The target is a strain normal to the plane of -1.25 % for TiAl3 (I4/mmm), with a tolerance of 0.10 %. Runs with PBEsol in GPAW are made at different values of the biaxial strain in the (001) plane until it is met. No settings other than -3, -1.5, +1.5 and +3 % can be run.

At -3 %, the first calculation gives 1.27 %. Because a crystal that is stretched in a plane usually gets thinner across it, the search can respond to a value that is too high in a definite way. It continues with +1.5 %. That run gives -0.63 %. Drawing a straight line through the two latest points places the target near +3.0 %. The run is made at +3 %, the nearest available setting, and gives -1.28 %. The target of -1.25 % is thus met within the tolerance. The search ends after three runs.